Setting strain along [0001] under uniaxial stress to reach a given density in Sc4AlN5 (R-3m)

Task: find the strain along [0001] under uniaxial stress at which the density of Sc4AlN5 (R-3m) reaches 4.39 g/cm³, within 0.01 g/cm³. Calculations with PBEsol in VASP. Runs are available only at -2.4, -1.2, 0, +1.2 and +2.4 %.

Run 1, at 0 %: 4.33 g/cm³. The result is too low, and stretching a crystal usually lowers its density. That points to -1.2 %, which was run next and gives 4.36 g/cm³.

From a linear fit to the last two runs, target near -2.4 %. Closest setting -2.4 % gives 4.39 g/cm³. That meets the tolerance. No further runs needed.